With PBEsol in Quantum ESPRESSO, the effective hole mass of 10 crystals that contain cadmium is calculated in turn to find one within 0.04 mₑ of 0.58 mₑ. The minimum direct gap of the candidates, taken from earlier calculations, is listed below.

```
candidate          minimum direct gap (eV)
ZnCdW2O8 (P2)                         2.95
Nb2ZnCdS7 (C2)                        0.65
Mg4CdSe2S3 (R3m)                      2.11
Cd4TeSe3 (P-43m)                      0.38
CdGeN2 (R-3m)                         0.97
Zn6CdO7 (Imm2)                        0.36
ZnCd3Se2S2 (R3m)                      0.50
Mg2ZnCdO4 (P4mm)                      2.12
Mg2Cd2HgTe5 (R3m)                     0.46
MgAl4CdO8 (F-43m)                     3.55
```

Among crystals that contain cadmium, a larger minimum direct gap mostly goes with a larger effective hole mass, according to earlier results. The search uses this. The first candidate is Zn6CdO7, with an effective hole mass of 0.24 mₑ. That is too low, so a crystal with a larger minimum direct gap comes next: CdGeN2, with 0.97 eV. It gives 0.59 mₑ. Being close enough to 0.58 mₑ, this crystal ends the search.